Picking a crystal by its band gap: a look at crystals of space group C2

Among 10 crystals of space group C2, we calculate the band gap of one candidate at a time with G0W0@PBEsol in VASP, looking for one within 0.200 eV of 5.997 eV. The atomic positions and cell shapes come from an earlier relaxation with PBE. Each candidate's mean atomic mass is known in advance, as the table shows:

```
candidate,mean atomic mass (u)
HfSi2O6,37
CdSi2PbO7,44
Si2SnO6,30
LiScBi2O7,53
TiSi2O6,22
CdSi2SnO7,36
Si2CO6,18
LiScAs2O7,29
TiGe2O6,32
Al4N3F3,21
```

Previous results give us a rule of thumb for crystals of space group C2. When their mean atomic mass is higher, their band gap is mostly smaller, and this guides the choice.

CdSi2SnO7 goes first, and its band gap comes out at 4.667 eV.

That is too low, so the next pick has a lower mean atomic mass: Si2SnO6, at 30 u. It gives 5.999 eV.

This is the crystal we were looking for.